### Finding the biaxial strain in the (001) plane at which Ga3InSb2As2 (Pm) has the desired mean nearest-neighbour distance

At what biaxial strain in the (001) plane does the mean nearest-neighbour distance of Ga3InSb2As2 (Pm) reach 2.5206 Å, within 0.0005 Å? This is determined by calculations with CHGNet 0.3.0+D3(BJ) in the chgnet package. Runs may be made at -3, -2, -1 and 0 %. No other settings are possible.

The first run, at 0 %, gives 2.5301 Å. As stretching a crystal usually moves its atoms apart, and the present result is too high, the setting −1 % lies on the appropriate side. Its run gives 2.5269 Å.

From a straight line through the last two points, about −3.0 % is expected to meet the target. The nearest setting is −3 %, and it gives 2.5203 Å. The result lies within the tolerance of the target value, so the search is complete after three runs.